## Matching a chosen band gap within crystals of three elements

Aim: among 12 crystals of three elements, find one with a band gap of 1.1 eV, within 0.2 eV. Candidates are calculated one by one with PBE+D3(BJ) in GPAW 26.7.0. The structures used here were relaxed in advance at the r2SCAN level.

The candidates, with their known mean atomic mass:

```
candidate  structure  mean atomic mass (u)
Cu4SnAs4       P-43m                    75
ZnBe2F6         C222                    22
SrHg2Si2      I4/mmm                   109
GeSn4C3         Amm2                    73
Ge3Sn3N8          C2                    49
Ag3PS4        Pmn2_1                    60
Al5GaSb6          Cm                    78
GaInSe3     P6_3/mmc                    84
In4BP5            Cm                    62
SrIn2Si2      I4/mmm                    75
GeTe2O6       P2_1/c                    47
Zn2BeF6         C222                    28
```

Earlier results suggest a rule for crystals of three elements. Those with a higher mean atomic mass mostly show a smaller band gap, and the next candidate is picked accordingly.

1. First candidate: SrHg2Si2. It gives 0.0 eV.
2. Since the value is too low, GaInSe3 is chosen for its lower mean atomic mass of 84 u. Its result is 0.0 eV.
3. Too low. The next candidate should have a lower mean atomic mass, so GeSn4C3 (73 u) is tried. It gives 0.0 eV.
4. That is too low, so next comes a crystal with a lower mean atomic mass: Ag3PS4, at 60 u. It gives 1.2 eV.

This is the crystal in question, and the search ends.